The runs below seek the biaxial strain in the (001) plane at which BaSrRu2O6 (I-42m) has a density of 6.71 g/cm³, within 0.01 g/cm³. All of them were carried out with SevenNet-0 in SevenNet 0.13.0. Because runs are possible only at -2, -1, 0, +1 and +2 %, any setting outside this list lies beyond what the data set can address.

The first run, at 0 %, gives 6.67 g/cm³.

The result up to here was too low. Given that stretching a crystal usually lowers its density, the appropriate next setting was -2 %, and it gave 6.76 g/cm³.

Drawing a straight line through the two most recent results puts the target at about -0.9 %. The closest setting that can be used is -1 %, which gives 6.71 g/cm³.

With this the search was complete, since the result is within the tolerance.